Finding the uniaxial strain along x that gives Ga2O3 (corundum) the pressure I want

To find the uniaxial strain along x at which Ga2O3 (corundum) has a pressure of 4.0 GPa (within 0.3 GPa), I ran a series of LDA calculations with the unnamed plane-wave code. Keep in mind that the available settings are limited to -3, -2.25, -1.5 and -0.75 %.

The search begins at -2.25 %, which gives 6.0 GPa. At this point the result is too high. We know that stretching a crystal lowers the pressure in it, so the search moves to -1.5 %, and that run gives 3.9 GPa. That meets the target within the tolerance, so we can stop here.